Selecting from crystals of four elements by mean nearest-neighbour distance

Which of 13 crystals of four elements has a mean nearest-neighbour distance of 2.584 Å, within 0.020 Å? We compute the mean nearest-neighbour distance one candidate at a time with MACE-MPA-0 in MACE. Known values of the mean atomic mass for the candidates:

```
candidate	structure	mean atomic mass (u)
In4CdAs4S	R3m	90
BaSrPb2O6	P4/mmm	74
SrCaRu2O6	P4_2/mcm	43
AlGa2InAs4	P3m1	73
BaCu2SnSe4	Ama2	87
Ti3Pt3Si2Ge	P-6	95
AlGaIn3As5	R3m	82
Zn4TeSe2S	I-42m	72
Ca2YInSe5	Cmc2_1	75
PdIr3SiGe3	Pm	116
Al2GaBiO6	R3	43
MnFeCo5Pt	Pmmm	75
BaCaZnN2	Cmcm	54
```

Following earlier results for crystals of four elements, in which a higher mean atomic mass mostly came with a larger mean nearest-neighbour distance, the choice is made accordingly. The search begins with AlGaIn3As5, at 2.558 Å. Too low. Next is BaCu2SnSe4, with the higher mean atomic mass of 87 u, giving 2.592 Å. This lies close enough to the target of 2.584 Å, which makes this crystal the answer.